## Searching crystals that contain arsenic for a target band gap

Using LAK in VASP, we calculate the band gap of 15 crystals that contain arsenic one at a time until one lies within 0.1 eV of 2.0 eV. Structure relaxation was done separately, with PBE, before these runs. The following table gives the known mean atomic mass for each candidate.

```
candidate,mean atomic mass (u)
AlInAsP (I2_12_12_1),61.92
Al5AsP4 (R3m),33.37
Hg2AsI (P3m1),150.75
Ga4SbAs2P (P-42m),72.68
AlIn3As4 (P-43m),83.89
GaInSbAs (P3m1),95.31
Ta4As3P (C2),122.44
CrNiAs (P-62m),61.87
RbFeNiAs2 (I-4m2),69.97
GaAlAs2 (R3m),61.64
AlInAsP (P3m1),61.92
In4AsN3 (Amm2),72.03
RuAs4 (P2_1/c),80.15
Zn2HgAsP (P4mm),87.45
Ga7As3P4 (R3m),59.77
```

The search is guided by earlier results for crystals that contain arsenic: where the mean atomic mass is higher, the band gap is mostly smaller. We start with AlIn3As4 and obtain a band gap of 0.9 eV. The value is too low. Al5AsP4, with a lower mean atomic mass of 33.37 u, comes next and gives 2.0 eV. The search ends with this crystal, which meets the target after two runs.